Among 8 crystals of three elements, the aim is one with an effective electron mass of 0.46 mₑ, give or take 0.02 mₑ. The effective electron mass is calculated with PBE+SOC in SIESTA for one candidate after another. Before these calculations, the crystal structures had been relaxed with PBEsol.

Previous calculations supply the band gap for all of the candidates, collected here.

```
candidate        band gap (eV)
Si2Ge3Sn (Cc)             0.43
ZnCdSe2 (P3m1)            0.83
Si2SnO6 (C2)              3.37
MgCdSe2 (P3m1)            1.46
Ga2InP3 (I-4m2)           1.35
CdSnSe2 (R3m)             0.63
Si2GeO6 (C2)              4.72
MgCdTe2 (P3m1)            1.27
```

Among crystals of three elements, a larger band gap has mostly gone together with a larger effective electron mass in earlier results, and that pattern guides the search. First up is Ga2InP3, with a result of 0.12 mₑ. Since the value is below the target, Si2SnO6 follows, its band gap of 3.37 eV being larger. It returns 0.61 mₑ. Too high, then. Next is MgCdSe2, whose band gap of 1.46 eV is smaller, and it yields 0.13 mₑ. In the end, no crystal turned up. Between 1.46 eV and 3.37 eV is where the band gap of the sought crystal ought to fall, according to both the rule behind the search and the values obtained so far, but every candidate not yet tried lies outside that band. The best near miss was Si2SnO6, at 0.61 mₑ.